The question was what thickness of a film with (110) faces brings the band gap of GaP (zinc blende) to 1.25 eV, give or take 0.04 eV. I searched for the answer with PBEsol+SOC in GPAW 26.7.0. The structures themselves come from an earlier relaxation with PBE. Runs are possible only at 3.9, 7.8, 11.7 and 15.6 Å.

I started at 11.7 Å and got 1.13 eV. The result fell short of the target. I needed a second point to find the direction, so I tried 15.6 Å. That gave 1.08 eV.

This made things worse, so I went the other way, to 7.8 Å, and found 1.23 eV. This is close enough to 1.25 eV, and the search ended with that run.

I have put all of these runs in a table below, in the order they were done.

| thickness (Å) | band gap (eV) |
|---|---|
| 11.7 | 1.13 |
| 15.6 | 1.08 |
| 7.8 | 1.23 |